**Volume per atom screening of crystals of four elements against a target value**

Which of 16 crystals of four elements has a volume per atom of 16.423 Å³, within 0.800 Å³? To answer this, candidates are calculated one after another using SevenNet-l3i5 in SevenNet 0.13.0. The search is guided by the mean atomic mass, which is already known for all candidates:

| candidate | structure | mean atomic mass (u) |
|---|---|---|
| TiWSi2Ge2 | C2 | 72.19 |
| HfCo2SiGe | Cmcm | 79.41 |
| Co2Pd2Si3Ge | Pm | 60.95 |
| LaNb2InO7 | I-4m2 | 50.14 |
| La2AlGaO6 | P4/mmm | 47.05 |
| Ta7WCN5 | Amm2 | 109.47 |
| HfTi2NbO8 | Cmmm | 41.26 |
| BaTiGaIr | F-43m | 111.78 |
| Y2TiCoO6 | Fm-3m | 38.06 |
| K2BiSbTe4 | C2/m | 114.92 |
| ZrTi2TaN4 | C2/m | 52.99 |
| Li2AuAsTe4 | P-42m | 99.52 |
| Ca4SbPO | I4mm | 47.01 |
| AlGa3Cu4O8 | C2/m | 38.65 |
| HfNbSi2O8 | P2 | 37.96 |
| La2HS2F | P-6m2 | 60.32 |

In earlier work on crystals of four elements, those with a higher mean atomic mass were mostly found to have a larger volume per atom. Candidates are picked with this in mind. The first candidate is Li2AuAsTe4, whose volume per atom comes out at 29.871 Å³. With the value above the target, a candidate with a lower mean atomic mass is needed, and LaNb2InO7 (50.14 u) gives 16.680 Å³. That matches the target of 16.423 Å³ to within tolerance, so this crystal is the one sought, found after two runs.